Target: lattice parameter c of Y2ScAlN4 (P2/m) equal to 5.638 Å, tolerance 0.003 Å. Variable: pressure. Method: PBEsol. Program: VASP. Runs are available only at the following settings: 0, 2, 4 and 6 GPa.

Starting at 6 GPa, the result is 5.596 Å. As pressure usually shortens the lattice parameters, a value that is too low indicates on which side to continue. The next run uses 4 GPa and yields 5.616 Å. A straight line through the two most recent results crosses the target at approximately 1.8 GPa. Calculated at 2 GPa: 5.636 Å. This is within the tolerance, and the search ends.